## Picking one of the crystals of four elements to match a shear modulus

Target: shear modulus equal to 33 GPa within 3 GPa, among 12 crystals of four elements. Method PET-OMAD-S, code UPET 0.3.1, one candidate per run. Each candidate already has a calculated mean nearest-neighbour distance from earlier work. These are the values:

```
candidate	structure	mean nearest-neighbour distance (Å)
MgHg3Se2S2	Cm	2.52
BaGaCuP2	I-4m2	2.60
Al3In3As2P4	Cm	2.42
Ba2Li2Cd3Sn3	Cm	2.90
Cs2InTlCl6	P4/mmm	2.86
Ti2NbVSi8	C222	2.50
ScTaCd2As2	F222	2.78
Al3Ga2Sb2As3	Cm	2.50
HfTa2Si3C6	P3m1	1.96
AgSbTeSe	R3m	2.85
Ta6AlSnC4	P-6m2	2.30
Al2Ga3As4P	Cm	2.42
```

Earlier results for crystals of four elements show that those with a larger mean nearest-neighbour distance mostly have a lower shear modulus. That guides the choice here.

I started with AgSbTeSe. Result: 21 GPa.

Too low, so next a crystal with a smaller mean nearest-neighbour distance: BaGaCuP2 (2.60 Å), which gives 28 GPa.

Too low. Moving to a smaller mean nearest-neighbour distance, I ran MgHg3Se2S2 (mean nearest-neighbour distance 2.52 Å) and got 14 GPa.

For MgHg3Se2S2 the value moved away from the target. The tendency with mean nearest-neighbour distance does not hold here. Since the value is too low, a smaller mean nearest-neighbour distance is needed. Al3In3As2P4, with 2.42 Å, gives 33 GPa.

Al3In3As2P4 is on target at 33 GPa. That took four runs.